# A search of crystals of two elements for a given effective hole mass

The question to be answered is which of 10 crystals of two elements has an effective hole mass of 2.3 mₑ, within 0.1 mₑ. The effective hole mass is calculated for one candidate at a time with LDA in GPAW 26.7.0. All structures used here had been relaxed beforehand, with PBEsol.

For each candidate, the minimum direct gap has been calculated previously. These values are collected in the table.

```json
[
  {"candidate": "MgSe", "structure": "rock salt", "minimum direct gap (eV)": 2.379},
  {"candidate": "SiO2", "structure": "Fddd", "minimum direct gap (eV)": 5.480},
  {"candidate": "BeH2", "structure": "P3_121", "minimum direct gap (eV)": 6.964},
  {"candidate": "CdF2", "structure": "P3_121", "minimum direct gap (eV)": 1.959},
  {"candidate": "ZnSe", "structure": "zinc blende", "minimum direct gap (eV)": 1.177},
  {"candidate": "RbTe", "structure": "Pbam", "minimum direct gap (eV)": 0.890},
  {"candidate": "CaSe", "structure": "P6_3/mmc", "minimum direct gap (eV)": 2.337},
  {"candidate": "SrSe", "structure": "rock salt", "minimum direct gap (eV)": 2.615},
  {"candidate": "ZnS", "structure": "P6_3mc", "minimum direct gap (eV)": 2.003},
  {"candidate": "Si5Ge", "structure": "P2/m", "minimum direct gap (eV)": 0.579}
]
```

Among crystals of two elements, a larger minimum direct gap has mostly been found to go with a larger effective hole mass. The choice of candidates is guided accordingly.

1. A first calculation is made for SrSe, giving 0.4 mₑ.
2. A value below the target calls for a crystal with a larger minimum direct gap. The choice falls on SiO2 (5.480 eV), which yields 2.3 mₑ.

The crystal sought has thus been found, after two runs.